# Finding the biaxial strain in its plane that gives MoTe2 (single layer) the work function we want

Which biaxial strain in its plane gives MoTe2 (single layer) a work function of 4.82 eV, to within 0.01 eV? We find out by calculating with mBEEF in VASP 6.6.1. We take the crystal structures as relaxed beforehand with r2SCAN, and compute everything here on top of them. The runs are limited to 0, +0.8, +1.6 and +3.2 %, and nothing in between.

We start at +0.8 % and get 4.88 eV. That is too high, and one run doesn't tell us which way to go, so we try +3.2 % next, which gives 5.07 eV. Fitting a straight line to the last two results, we land at roughly +0.04 %. The closest setting is 0 %, and there we get 4.82 eV. That is within the tolerance, so we stop here after three runs.